With GLLB-SC in GPAW, the minimum direct gap of 10 crystals of space group R3 that contain nitrogen is calculated in turn to find one within 0.10 eV of 4.86 eV. These calculations use structures previously relaxed with PBEsol.

Known values of mean atomic mass for the candidates:

| candidate | mean atomic mass (u) |
|---|---|
| Zr3Si3N8 | 34 |
| B6PN5 | 14 |
| Zr3Ge3N8 | 43 |
| Ge3Sn3N8 | 49 |
| Al5BN6 | 19 |
| Ti3Si3N8 | 24 |
| Si3Ge3N8 | 30 |
| Hf3Ge3N8 | 62 |
| Hf3Si3N8 | 52 |
| Hf3Sn3N8 | 72 |

For crystals of space group R3 that contain nitrogen, earlier results link a higher mean atomic mass to lower values of minimum direct gap in most cases, which guides the choice of candidate.

1. The first result, for Ge3Sn3N8, is 1.82 eV.
2. That is too low, so a crystal with a lower mean atomic mass comes next: Al5BN6, with 19 u. It gives 6.64 eV.
3. Linear estimate from the last two results: a mean atomic mass of about 30 u. Next is Si3Ge3N8, nearest at 30 u, giving 4.92 eV.

Being close enough to 4.86 eV, this crystal ends the search.